Search over biaxial strain in the (010) plane for a target density of YInN2 (Cm)

Which biaxial strain in the (010) plane gives YInN2 (Cm) a density of 6.80 g/cm³, to within 0.02 g/cm³? This is determined by calculations with PET-MAD-S 1.6+D3(BJ) in UPET 0.3.1. Runs are possible at 0, +1.2, +2.4 and +3.6 % only.

The search begins at 0 %, which gives 7.18 g/cm³.

The current value is too high. Since stretching a crystal usually lowers its density, the next run uses +1.2 %, which gives 7.05 g/cm³.

A linear estimate from the last two runs puts the target near +3.5 %. The next run is at +3.6 %, the closest setting available, and gives 6.81 g/cm³.

That meets the target of 6.80 g/cm³. Search complete.

All runs from the text above, in order of execution, are collected in the table below.

| strain (%) | density (g/cm³) |
|---|---|
| 0 | 7.18 |
| 1.2 | 7.05 |
| 3.6 | 6.81 |